I want to find which of 10 crystals that contain germanium has an elastic constant C13 of 192.0 GPa, within 5.0 GPa. I calculate the elastic constant C13 for one candidate at a time with PET-OMAD-S in UPET 0.3.1. Listing the volume per atom of each candidate, taken from calculations done before:

```json
[
  {"candidate": "TaGeSnC", "structure": "P3m1", "volume per atom (Å³)": 17.96},
  {"candidate": "GeSnPb4", "structure": "P3m1", "volume per atom (Å³)": 36.89},
  {"candidate": "Ge3Pb5C2", "structure": "I-4m2", "volume per atom (Å³)": 25.74},
  {"candidate": "Co4Si3Ge", "structure": "R3", "volume per atom (Å³)": 10.87},
  {"candidate": "Nb3V3GaGe", "structure": "R3", "volume per atom (Å³)": 14.94},
  {"candidate": "GePbP2", "structure": "I-42d", "volume per atom (Å³)": 23.49},
  {"candidate": "BaSiGe", "structure": "R3m", "volume per atom (Å³)": 27.50},
  {"candidate": "PdWGe", "structure": "P-62m", "volume per atom (Å³)": 14.86},
  {"candidate": "GePb5C4", "structure": "P3m1", "volume per atom (Å³)": 20.53},
  {"candidate": "Si4Ge3Pb2C3", "structure": "P3m1", "volume per atom (Å³)": 18.19}
]
```

For crystals that contain germanium, earlier results suggest that when the volume per atom is larger, the elastic constant C13 is mostly lower. That guides my next pick.

1. The first candidate is GeSnPb4, and its elastic constant C13 comes out as 23.3 GPa.
2. That is too low, so next is a crystal with a smaller volume per atom: PdWGe, at 14.86 Å³. It gives 191.1 GPa.

That matches 192.0 GPa within tolerance, so I have my crystal.